# Progress on finding the strain along [0001] under uniaxial stress that gives Sn3N4 (P6_3/m) the wanted density

The question for this part of the work was at what strain along [0001] under uniaxial stress the density of Sn3N4 (P6_3/m) comes to 5.62 g/cm³, within 0.01 g/cm³. We answered it with PBE calculations in VASP. The set of settings we were able to run comprises -3, -1.5, 0, +1.5 and +3 % and nothing else.

A first run at 0 % yielded 5.70 g/cm³. The value obtained so far was too high, and since stretching a crystal usually lowers its density, the search moved to +1.5 %, which gave 5.66 g/cm³.

A straight line through the last two runs reaches the target at about +3.0 %. The nearest available setting is +3 %, and the run there gave 5.62 g/cm³. That is close enough to the target of 5.62 g/cm³, and no further runs were needed.

The table below lists all runs described so far, in the order in which they were made.

```
strain (%)  density (g/cm³)
0                      5.70
1.5                    5.66
3                      5.62
```